### Finding the pressure at which GaP (zinc blende) reaches a set band gap

This search looks for the pressure that gives GaP (zinc blende) a band gap of 2.86 eV, within 0.01 eV. All runs use B3LYP in PySCF. Relaxation of the structures preceded these runs and used PBEsol. Calculations can be done for 0, 2, 4 and 8 GPa and for no other settings.

At 4 GPa, the first calculation gives 2.80 eV. This is too low. One run does not show which way to go, so a second run is made at 2 GPa. It gives 2.83 eV. A straight line through the last two runs reaches the target at about 0.0 GPa. The nearest available setting is 0 GPa. It gives 2.86 eV. This is close enough. The search is complete after three runs.